Search over pressure for a prescribed mean nearest-neighbour distance of LiTa2AgO6 (Cmmm)

To identify the pressure giving a mean nearest-neighbour distance of 2.070 Å (tolerance 0.002 Å) for LiTa2AgO6 (Cmmm), we performed PET-OMat-S+D3(BJ) calculations in UPET 0.3.1 at several settings. Runs are available at 0, 3, 6 and 12 GPa and at no other settings.

The initial setting of 0 GPa results in 2.082 Å.

Given that pressure usually brings the atoms closer together, and that the value found so far is too high, the search continues at 6 GPa. The result there is 2.060 Å.

From the last two runs, a linear estimate puts the target at approximately 3.3 GPa. At 3 GPa, the closest available setting, the value is 2.070 Å.

With the target of 2.070 Å now matched within the tolerance, the search ends after three runs.